Using vdW-DF-cx in SIESTA, candidates from 10 crystals of space group P-4m2 are calculated one after another until one has a band gap of 0.6 eV, within 0.1 eV. Structural relaxation used a different method, PBE.

The mean atomic mass of each candidate is already known:

```json
[
  {"candidate": "LuTaO4", "mean atomic mass (u)": 70},
  {"candidate": "Zr3HfS8", "mean atomic mass (u)": 59},
  {"candidate": "Hf3TiS8", "mean atomic mass (u)": 70},
  {"candidate": "Zr3HfSe8", "mean atomic mass (u)": 90},
  {"candidate": "ZrHf3S8", "mean atomic mass (u)": 74},
  {"candidate": "Hf3SnS8", "mean atomic mass (u)": 76},
  {"candidate": "V3Mn3Ga2N2", "mean atomic mass (u)": 49},
  {"candidate": "Zr3HfO8", "mean atomic mass (u)": 48},
  {"candidate": "Nb6AuIr", "mean atomic mass (u)": 118},
  {"candidate": "La5Y3H8O8", "mean atomic mass (u)": 46}
]
```

The choice is guided by earlier results for crystals of space group P-4m2: where the mean atomic mass is higher, the band gap is mostly smaller.

1. For Zr3HfSe8, the first candidate, the result is 0.4 eV.
2. Below the target. A lower mean atomic mass is tried with Hf3SnS8 (76 u), which gives 0.0 eV.
3. The result for Hf3SnS8 moved away from the target, against the rule of thumb. Mean atomic mass is not all that counts. The search goes on. To bring the value up, LuTaO4 follows, whose mean atomic mass of 70 u is lower. Result: 2.0 eV.
4. Joining the last two results by a straight line points to a mean atomic mass of about 74 u. Among the rest, ZrHf3S8, at 74 u, is closest. Its result is 0.6 eV.

This crystal is the one looked for, found after four runs.